Target c-axis Drude plasma energy of WC (WC type) reached through the biaxial strain in the (0001) plane

The biaxial strain in the (0001) plane at which the c-axis Drude plasma energy of WC (WC type) reaches 3.06 eV, within 0.02 eV, is sought by calculations with PBEsol in GPAW. Calculations are available for 0, +1, +2 and +3 % only.

The search is started at +3 %, which gives 2.77 eV.

A value that is too low was obtained in the first run, which used the extreme setting. Only one side is therefore left, and +1 % is run next, giving 3.05 eV. This result lies within the tolerance, so no further runs are made.